To find a Debye temperature of 194 K, within 10 K, among 11 elemental crystals, we evaluate the candidates one at a time with PBE+D3(BJ) in CP2K. The table below collects the mean nearest-neighbour distance of every candidate, taken from earlier calculations.

| candidate | structure | mean nearest-neighbour distance (Å) |
|---|---|---|
| Li | hcp | 2.988 |
| Te | P3_221 | 2.935 |
| Al | fcc | 2.813 |
| Ag | fcc | 2.877 |
| Ge | diamond | 2.472 |
| C | diamond | 1.542 |
| Sb | bcc | 3.256 |
| Se | P3_221 | 2.463 |
| Te | C2/m | 3.167 |
| Sn | diamond | 2.859 |
| Sn | I4/mmm | 3.301 |

The choice follows a trend from earlier results for elemental crystals: those with a larger mean nearest-neighbour distance mostly have a lower Debye temperature. For the first candidate, Ag, the calculation gives 245 K. Since the value is too high, the search moves to Te (P3_221), whose mean nearest-neighbour distance is larger at 2.935 Å. Its result is 200 K. This matches the target of 194 K, and the search stops after two runs.